## Setting biaxial strain in the (100) plane to obtain a target density for In2CuAgSe2S2 (P-4)

The question was which biaxial strain in the (100) plane gave In2CuAgSe2S2 (P-4) a density of 5.125 g/cm³, within 0.005 g/cm³. It was answered with calculations using PBE in VASP. The set of settings at which runs could be made was restricted to -1.6, -0.8, 0, +0.8 and +1.6 %.

At -1.6 %, the first run gave 5.178 g/cm³. At this point the result was too high. It is known that stretching a crystal usually lowers its density. The search therefore moved to -0.8 %, which gave 5.149 g/cm³. A straight line through the last two runs reached the target at about -0.14 %. The nearest setting available was 0 %, which gave 5.122 g/cm³. This was within the tolerance of the target, and the search ended after three runs.